Among 12 crystals of three elements, we look for one with a volume per atom of 17.5 Å³, within 0.7 Å³. Each candidate is calculated in turn, using revTPSS in VASP.

For each candidate the mean atomic mass is known in advance, as shown in the following table.

```
candidate,structure,mean atomic mass (u)
MgCd3O4,Pm-3m,53.2
Pb2SeS,Cm,131.4
SrTiO3,P6_3/mmc,36.7
Ba3GeO,Pm-3m,100.1
LiAgSe,P4/nmm,64.6
MgHg3Te4,P-43m,142.1
CdCu3O4,Pm,45.9
Al6CuIr,P-6m2,52.2
ZrTiN2,P4/mmm,41.8
SrCaO2,P4/mmm,39.9
BaPtSi3,I4mm,83.3
Cu5AuSn2,Amm2,94.0
```

Among crystals of three elements, a higher mean atomic mass has mostly gone together with a larger volume per atom in earlier results, and we use this to choose.

We calculate SrCaO2 first and obtain 15.8 Å³. That is too low, so next we take a crystal with a higher mean atomic mass: CdCu3O4, whose mean atomic mass is 45.9 u. It gives 12.1 Å³. The result for CdCu3O4 moved away from the target, against the rule of thumb, so the mean atomic mass is evidently not all that counts. We continue the search. To bring the value up, we pick LiAgSe, whose mean atomic mass of 64.6 u is higher. This yields 17.5 Å³. The search is therefore over: this crystal meets the requirement.